For ZnBe2CdTe4 (Cm), the question is which share of Te replaced by Se yields a lattice parameter b of 3.8995 Å within 0.0200 Å. Calculations with PET-OMat-S, carried out in UPET, provide the answer. It should be kept in mind that the calculations were restricted to 0, 25, 50, 75 and 100 %.

At 50 %, the initial run returns 4.0641 Å. Being above the target, this result calls for a second run to fix the direction. At 100 %, the value is 3.8970 Å. That result is close enough to the target, so no further runs are needed. In total the search took two runs.